Which biaxial strain in the (0001) plane gives CoNi2Si6 (P-3m1) a density of 4.642 g/cm³? A result within 0.010 g/cm³ counts as a hit. Runs are made with revPBE in SIESTA 5.4.2. Only a fixed set of settings is available. These are -1.5, -0.75, 0, +0.75 and +1.5 %.

At +0.75 %, the first run gives 4.693 g/cm³. The result so far is too high. We know that stretching a crystal usually lowers its density. So the next run uses +1.5 %. It gives 4.641 g/cm³. The tolerance is met. The search took two runs in total.